### Volume per atom of YB2 (P6/mmm) as a function of share of Y replaced by Sc

Search over share of Y replaced by Sc for YB2 (P6/mmm). Target volume per atom: 9.9 Å³ ± 0.1 Å³. Method PBEsol, program VASP. Only 0, 25, 50, 75 and 100 % are open for calculation.

The first calculation, at 50 %, returns 10.9 Å³. Result too high, direction unknown. At 100 %: 9.9 Å³. This is within tolerance of the target, so the search ends.